Target: a surface energy of 0.25 J/m², within 0.05 J/m², among 12 films with (11-20) faces. Each candidate is calculated in turn with PBEsol in Quantum ESPRESSO 7.5.

The mean nearest-neighbour distance of each candidate is known from earlier calculations:

```
candidate          crystal structure    film  mean nearest-neighbour distance (Å)
Al2PN(11-20)                    P3m1   8.6 Å                               1.9786
AlInP2(11-20)                    R3m   8.0 Å                               2.3882
Y2ScAlO6(11-20)                  R-3   5.5 Å                               1.9411
SnPb4Te3S2(11-20)               R-3m   4.4 Å                               2.8346
In2SbP(11-20)                    R3m   4.4 Å                               2.5680
ZnCdTe2(11-20)                  P3m1   4.4 Å                               2.6115
RhF3(11-20)                     R-3c  12.2 Å                               1.9499
Li2Pt(11-20)                  P6/mmm   6.3 Å                               2.4156
Cr2SbTe(11-20)                 P-6m2   6.0 Å                               2.6579
MgTiO3(11-20)                    R-3   7.6 Å                               1.8794
VAlC2(11-20)                  P6_3mc   8.2 Å                               1.8781
MgPbSeS(11-20)                   R3m   6.0 Å                               2.5802
```

Among films with (11-20) faces, a larger mean nearest-neighbour distance has mostly gone with a lower surface energy in earlier results. The search uses this as a guide.

Li2Pt(11-20) comes first and gives 1.07 J/m².

The value is above the target. A candidate with a larger mean nearest-neighbour distance, SnPb4Te3S2(11-20) at 2.8346 Å, gives 0.24 J/m².

This is within tolerance of the target, 0.25 J/m², so this crystal is the one sought. The search took two runs.